# Finding the strain along [0001] under uniaxial stress that gives Ta2N (P-31m) the wanted density

This entry tracks the search for the strain along [0001] under uniaxial stress that brings the density of Ta2N (P-31m) to 15.487 g/cm³, within 0.010 g/cm³, using PBE calculations in VASP. We only have calculations at -1.2, 0, +1.2 and +2.4 %, so those are the settings to choose from.

Starting at 0 %, we get 15.426 g/cm³. The value so far is too low. Since stretching a crystal usually lowers its density, the next setting to try is -1.2 %, which gives 15.491 g/cm³. This is close enough to the target of 15.487 g/cm³, and the search ends after two runs. For exactly 15.487 g/cm³, interpolation between the runs suggests about -1.13 %.